Calculations with PBEsol in the unnamed code are run on one candidate at a time to find which of 10 crystals that contain arsenic has a minimum direct gap of 0.99 eV, within 0.09 eV.

Below is the shortest interatomic distance of each candidate, taken from earlier calculations.

```
candidate    structure  shortest distance (Å)
BAs        zinc blende                  2.065
GaAs             Pm-3n                  2.469
AlAs       zinc blende                  2.457
FeAs2             Pnnm                  2.327
B6As              R-3m                  1.726
GaAs       zinc blende                  2.450
AlAs          wurtzite                  2.455
BAs             P6_422                  2.112
BAs           P4_2/mnm                  2.045
PtAs2             Pa-3                  2.424
```

Earlier results suggest that, within crystals that contain arsenic, the minimum direct gap is mostly smaller where the shortest interatomic distance is larger. This informs the next choice.

Candidate one is BAs (P6_422): 2.13 eV. That is too high. The next candidate has a larger shortest interatomic distance: PtAs2 (2.424 Å), which gives 1.00 eV. The search ends with this crystal, which meets the target after two runs.